A search was undertaken among 13 crystals of space group Pm-3m for a refractive index of 1.80, within 0.03. Candidates are treated individually, with PBEsol in Quantum ESPRESSO. The candidates and their band gaps, as known from earlier calculations, are summarised below.

| candidate | band gap (eV) |
|---|---|
| K4IF3 | 4.539 |
| Sr3PbTe4 | 1.287 |
| K4HCl3 | 3.774 |
| Rb4IF3 | 4.274 |
| K4H3Br | 3.148 |
| Rb4Cl3F | 4.541 |
| Rb3NaBr4 | 3.812 |
| CsNa3F4 | 3.598 |
| K4HF3 | 4.108 |
| Ca3AsCl3 | 1.661 |
| Cs3KF4 | 5.189 |
| Na4IF3 | 4.485 |
| Rb4BrF3 | 4.773 |

The choice among the candidates draws on earlier results for crystals of space group Pm-3m, in which those with a larger band gap mostly have a lower refractive index.

The first candidate is CsNa3F4, whose refractive index comes out as 1.45. The last result is too low, so a crystal with a smaller band gap was taken next: K4H3Br, with a band gap of 3.148 eV. It gave 1.66. The result lies below the target. Accordingly, Ca3AsCl3 was selected, whose band gap of 1.661 eV is smaller. Its calculation yielded 2.17. The search is complete, and it has not produced a match. Taking the results to date and the guiding rule into account, the band gap of the wanted crystal should be between 1.661 eV and 3.148 eV. The untried candidates do not include any with a value in that interval. The closest result obtained was 1.66, for K4H3Br.